In this section I look for the biaxial strain in the (0001) plane that brings the in-plane stress of MnFeCo9Pt (P3m1) to -9.230 GPa, within 0.800 GPa, with calculations done in VASP 6.6.1 at the PBE level. Only the settings -2, -1, +1 and +2 % were available for the runs.

I started with a run at +2 %, which gives 6.792 GPa. It is known that more stretching needs more tensile stress. As the current value was too high, this pointed towards -1 %, and that run returned -4.265 GPa. Drawing a straight line through the last two results, the target would be reached at about -2.3 %. The closest setting available is -2 %, and it gives -9.031 GPa. This value is sufficiently close to the target, and so no further runs were needed.